**A search among crystals that contain vanadium for a chosen Fermi velocity**

In this section I look among 8 crystals that contain vanadium for one whose Fermi velocity is 3.49 ×10⁵ m/s, to within 0.10 ×10⁵ m/s. Each candidate was calculated in turn with RPBE, using SIESTA. The geometries come from an earlier relaxation with PBE. The candidates and their known mean atomic masses are as follows.

\begin{tabular}{lrr}
\hline
candidate & structure & mean atomic mass (u) \\
\hline
TaVC2 & R-3m & 64 \\
VCo2Si & Heusler & 49 \\
ScVC2 & R-3m & 30 \\
V2PC & P4/mmm & 36 \\
V2BC & P4/mmm & 31 \\
VPtSi & half-Heusler & 91 \\
V2CN & P4/mmm & 32 \\
TaV & P2\_1/m & 116 \\
\hline
\end{tabular}

Earlier results for crystals that contain vanadium show that those with a higher mean atomic mass mostly have a lower Fermi velocity. I use this to guide the choice of the next candidate.

1. The search starts with VCo2Si. Its Fermi velocity is 2.04 ×10⁵ m/s.
2. Since the value falls short of the target, the next candidate should have a lower mean atomic mass. I chose ScVC2 (30 u) and obtained 4.13 ×10⁵ m/s.
3. The straight line through the previous two points meets the target at a mean atomic mass near 36 u. I chose V2PC, at 36 u, as the nearest remaining candidate and found 4.04 ×10⁵ m/s.

In all, I made three runs in this search. On the evidence of those runs and of the rule by which candidates were chosen, the crystal I was seeking should have a mean atomic mass between 36 u and 49 u, but no candidate left untried lies in that interval. The closest value among my results was 4.04 ×10⁵ m/s, obtained for V2PC.